This entry determines the strain along [100] under uniaxial stress at which the uniaxial stress of TiTaPb2O6 (P4/mmm) reaches -1.09 GPa, within 0.30 GPa, using PBE calculations in SIESTA. The data cover the settings -1, -0.5, +0.5 and +1 % and no others.

Starting at +1 % yields 2.43 GPa. It is known that more stretching needs more tensile stress. With the current value too high, the next run uses +0.5 % and yields 1.26 GPa.

Drawing a straight line through the two latest results puts the target near -0.50 %. At -0.5 %, the nearest setting, the result is -1.29 GPa. Here the result is close enough to -1.09 GPa to fall within the tolerance, which ends the search.